Using the unnamed code and PBEsol, the bulk modulus of 16 crystals of space group Pm that contain tin is calculated candidate by candidate until one reaches 105.4 GPa within 6.0 GPa.

Before starting, we collect the mean nearest-neighbour distance of each candidate from earlier calculations in a table.

| candidate | mean nearest-neighbour distance (Å) |
|---|---|
| SiGeSnN4 | 1.8195 |
| Si5Ge3SnC3 | 2.0572 |
| Ge2SnN4 | 1.8674 |
| Si5SnN8 | 1.7528 |
| Si4GeSnN8 | 1.7603 |
| Si6SnC | 2.1593 |
| Si5GeSnC5 | 1.9554 |
| HfGeSn2O8 | 1.9835 |
| Si2GeSn3N8 | 1.8348 |
| WMoSn2O10 | 1.8450 |
| MgGa2SnN4 | 1.9639 |
| Si3Ge2SnN8 | 1.7826 |
| Li4Cd2GeSnS8 | 2.3544 |
| CuAg2Sn | 2.7982 |
| MgGaInSnN4 | 2.0197 |
| YMgGaSnN4 | 2.0420 |

Earlier results for crystals of space group Pm that contain tin show that those with a larger mean nearest-neighbour distance mostly have a lower bulk modulus. This guides the choice of the next candidate. We begin with MgGa2SnN4 and obtain 152.3 GPa. To bring the result down, the search picks a crystal with a larger mean nearest-neighbour distance: Si6SnC (2.1593 Å). It gives 99.0 GPa. Drawing a straight line through the last two points suggests a mean nearest-neighbour distance of roughly 2.1358 Å. We take Si5Ge3SnC3, with 2.0572 Å, and obtain 103.4 GPa. Here we have found the crystal in question, and no further run is needed.